We want the biaxial strain in the (001) plane at which Pt2Si (I4/mmm) has a Fermi velocity of 8.035 ×10⁵ m/s, within 0.300 ×10⁵ m/s. To find it, runs are made with PW91 in FLEUR. All structures had first been relaxed with PBEsol, and the calculations were then done on them. Calculations can be run only at the following settings: -3, -1.5, 0, +1.5 and +3 %.

The first run, at +3 %, gives 5.975 ×10⁵ m/s.

With the first run already at an end of the range and its value too low, there was just one direction left to go. Moving that way to 0 % gave 10.587 ×10⁵ m/s.

A linear estimate from the last two runs puts the target at roughly +1.7 %. We therefore run at +1.5 %, the closest available setting, and obtain 7.902 ×10⁵ m/s.

The value lies inside the tolerance, so the search finishes with three runs.

For reference, the runs are gathered below in the sequence in which they were performed.

| strain (%) | mean Fermi velocity (×10⁵ m/s) |
|---|---|
| 3 | 5.975 |
| 0 | 10.587 |
| 1.5 | 7.902 |